We look for the pressure that gives TiAl (P4/mmm) a basal-plane Drude plasma energy of 5.241 eV, to within 0.010 eV. Each run is a vdW-DF-cx calculation in VASP. We may pick from 0, 2, 4, 6 and 8 GPa. No other setting can be run.

At 0 GPa, the first run gives 5.055 eV. The first run used the setting at one end of the range. Its result was too low. Only settings on one side remain, so 2 GPa comes next. It gives 5.118 eV. Draw a straight line through the last two results. It hits the target at about 5.9 GPa. We run the nearest setting, 6 GPa, and get 5.235 eV. It meets the tolerance. In total the search took three runs.